This search goes through 16 crystals that contain rubidium one at a time, calculating the band gap with rev-vdW-DF2 in CP2K, until one reaches 4.0 eV within 0.2 eV. The table below gives the formation energy of every candidate, taken from earlier calculations.

```
candidate              formation energy (eV/atom)
CsRbPdBr5Cl (Imm2)                        -1.3186
RbAuH2S2 (Pm)                             -0.3926
Cs3RbI4 (Im-3m)                           -1.8605
RbCaAs (P4/nmm)                           -0.8728
Rb2AlTlCl6 (P4/mmm)                       -1.5954
CsRbYTlCl6 (F-43m)                        -2.1221
Rb2GaTlCl6 (P4/mmm)                       -1.4847
CsRbNaScF6 (P4_2/mmc)                     -3.4286
Rb2PtF6 (P-3m1)                           -2.2371
Rb2HfCdSe4 (P-6m2)                        -0.8050
CsRbPdBr5F (Imm2)                         -1.4155
Rb3LiI4 (Pm-3m)                           -1.6445
Cs3RbCl4 (Im-3m)                          -2.1669
CsRbTlBiCl6 (F-43m)                       -1.5639
Cs3RbBr4 (Im-3m)                          -2.0892
Rb2Pd3Te4 (Fddd)                          -0.6086
```

Previous results suggest that, for crystals that contain rubidium, the band gap is mostly smaller where the formation energy is higher. Candidates are picked with this in mind.

The first candidate is RbAuH2S2, and its band gap comes out as 1.0 eV. Below target, hence a candidate with a lower formation energy: CsRbPdBr5F, with -1.4155 eV/atom, giving 0.4 eV. CsRbPdBr5F does not follow the rule of thumb: its result is further from the target. Formation energy alone is not enough to guide the choice, and we go on. Since that is too low, Cs3RbCl4 is run next for its lower formation energy (-2.1669 eV/atom). It gives 4.9 eV. The last two results, joined by a straight line, point to a formation energy of about -2.0166 eV/atom. Running Cs3RbBr4 (-2.0892 eV/atom), the nearest remaining, gives 4.1 eV. This crystal is the one sought, and the search ends.